For MgSc2O4 (R3m), the pressure is varied until the calculated density equals 3.419 g/cm³ within 0.010 g/cm³. All runs use rigid-ion Morse in LAMMPS. Calculations are available only at the following settings: 0, 2.5, 5 and 10 GPa.

The search begins at 0 GPa, which gives 3.374 g/cm³. At this stage the result is too low. It is known that pressure raises the density. The search therefore moves to 2.5 GPa, where the value is 3.426 g/cm³. This meets the tolerance, and the search is complete after two runs.